### Tuning the mean nearest-neighbour distance of CdPbTeSe (R3m) by biaxial strain in the (0001) plane

For CdPbTeSe (R3m), we seek the biaxial strain in the (0001) plane at which the mean nearest-neighbour distance equals 2.990 Å within 0.001 Å, using PBE calculations in VASP 6.6.1. For reference, the available settings are -1.5, -1, -0.5 and 0 %, and no others.

The first run, at -1 %, gives 2.996 Å.

The value so far is too high. Since stretching a crystal usually moves its atoms apart, the next run moves to -1.5 %, which gives 2.990 Å. This falls within the tolerance, so the search is complete.